This section determines, by PBEsol calculations in Quantum ESPRESSO 7.5, the share of Zr replaced by Ti for which the elastic constant C44 of ZrH2 (I4/mmm) is 30.2 GPa, within 0.6 GPa. Runs are restricted to the settings 0, 25, 75 and 100 %.

Starting at 75 %, the calculation gives 23.4 GPa. This value is too low, and a single run does not show which way to go. A second run is therefore made at 25 %, giving 29.8 GPa. This result lies within the tolerance, and the search ended.